Using PBEsol in VASP, I looked for the pressure that brings the density of In3Cu3Ag4 (Amm2) to 10.35 g/cm³, to within 0.08 g/cm³. I should say that runs are possible at 0, 5, 10 and 20 GPa and at nothing in between.

The first run was at 0 GPa, with a result of 9.37 g/cm³. The value so far is too low. Since pressure raises the density, the next setting belongs on the side that corrects this, so I tried 10 GPa, which gives 10.34 g/cm³. That meets the target within the tolerance, so there was no need to go further. In all, the search used two runs.